The goal is to find the biaxial strain in the (0001) plane that gives GaIn3S6 (R3) a volume per atom of 21.822 Å³, within 0.070 Å³. Calculations with revTPSS in VASP are used for this. The calculations can only be done at -3, -1.5, 0, +1.5 and +3 %.

I started at 0 %. This gives 21.312 Å³. So far the result is too low. Since stretching a crystal usually gives it more volume, the next setting should be +1.5 %. The run with +1.5 % gives 21.682 Å³.

The last step went the right way but not far enough. The next run is therefore at +3 %, further on. It gives 22.042 Å³. The settings +1.5 % and +3 % are neighbours. The target of 21.822 Å³ lies between their results. Neither result is within the tolerance. The closest one is +1.5 %, with 21.682 Å³. A straight line between the two results reaches the target at about +2.1 %.